Which of 9 crystals of space group P6_3mc has a minimum optical phonon frequency of 88 cm⁻¹, within 3 cm⁻¹, is determined by calculating the minimum optical phonon frequency of one candidate at a time with HSE06 in the unnamed plane-wave code.

Earlier calculations give the following values of mean nearest-neighbour distance for the candidates.

```
candidate  mean nearest-neighbour distance (Å)
YInCO                                     2.22
YScCO                                     2.16
YGaCO                                     2.05
SiGe                                      2.40
ZnS                                       2.35
SiSn                                      2.60
SiC                                       1.88
YAlCO                                     2.00
ZnTe                                      2.66
```

For crystals of space group P6_3mc, earlier results indicate that the minimum optical phonon frequency is mostly lower where the mean nearest-neighbour distance is larger. This trend is used to select the next candidate.

The first candidate is YAlCO, with a calculated minimum optical phonon frequency of 107 cm⁻¹. Since the value exceeds the target, the search moves to a larger mean nearest-neighbour distance and takes YScCO (2.16 Å). Its result is 82 cm⁻¹. Joining the two latest results by a straight line gives a mean nearest-neighbour distance of roughly 2.12 Å for the target. Among those left, YGaCO, with 2.05 Å, lies nearest. Its result is 89 cm⁻¹. The result agrees with the target of 88 cm⁻¹ within the tolerance, and this crystal is therefore the one that was sought.